A search among crystals that contain aluminium for a chosen minimum direct gap

Using PBE in SIESTA, I calculated the minimum direct gap for one candidate at a time, to find which of 11 crystals that contain aluminium reaches 1.37 eV within 0.20 eV. Before these calculations, the structures were relaxed with PBEsol. Below is the mean atomic mass of every candidate, which did not need to be calculated:

<table>
<tr><th>candidate</th><th>structure</th><th>mean atomic mass (u)</th></tr>
<tr><td>Sc2AlInN4</td><td>Pmm2</td><td>36</td></tr>
<tr><td>SrZrAl2O6</td><td>R32</td><td>33</td></tr>
<tr><td>Y2Sc3AlN6</td><td>Cm</td><td>35</td></tr>
<tr><td>TaAlO4</td><td>C2/m</td><td>45</td></tr>
<tr><td>MgAl3GaCdO8</td><td>R3m</td><td>30</td></tr>
<tr><td>RbAlH8N4</td><td>P4/n</td><td>13</td></tr>
<tr><td>LaAl2BiO6</td><td>R32</td><td>50</td></tr>
<tr><td>AlB5N6</td><td>R3</td><td>14</td></tr>
<tr><td>AlGa4SbAs4</td><td>Cm</td><td>73</td></tr>
<tr><td>AlGa4As4P</td><td>Cm</td><td>64</td></tr>
<tr><td>AlGaInAs3</td><td>P3m1</td><td>73</td></tr>
</table>

Among crystals that contain aluminium, a higher mean atomic mass has mostly gone together with a smaller minimum direct gap in earlier results, and this guided the search.

I began with AlB5N6, whose minimum direct gap came out as 5.72 eV. That is too high, so I took a crystal with a higher mean atomic mass next: AlGa4As4P, with a mean atomic mass of 64 u. It gave 1.18 eV. This is the crystal I was looking for, so the search ends here.